### Finding the share of Ga replaced by Al that gives Ga2TeSeS (Cc) a target density

We determine the share of Ga replaced by Al at which the density of Ga2TeSeS (Cc) reaches 3.970 g/cm³ within 0.050 g/cm³, using PBEsol calculations in VASP. We considered exclusively the values 0, 25, 50, 75 and 100 %.

At 50 %, the initial calculation yields 4.207 g/cm³.

This is too high, and one run does not indicate the direction, so a second run at 75 % follows. It gives 3.947 g/cm³.

This meets the target: at 75 %, the value is 3.947 g/cm³, after two runs.